The density of Na (bcc) should come to 1.613 g/cm³, within 0.030 g/cm³. The pressure that achieves this is sought with PW91 in VASP. Runs are possible only at 0, 2, 4 and 8 GPa.

The first run, at 0 GPa, gives 1.049 g/cm³. Current value: too low. It is known that pressure raises the density. Accordingly, 4 GPa comes next and gives 1.404 g/cm³. From the last two runs, a linear estimate gives roughly 6.4 GPa. 8 GPa is the nearest setting on offer, and it yields 1.626 g/cm³. This lies within the tolerance. Done in three runs.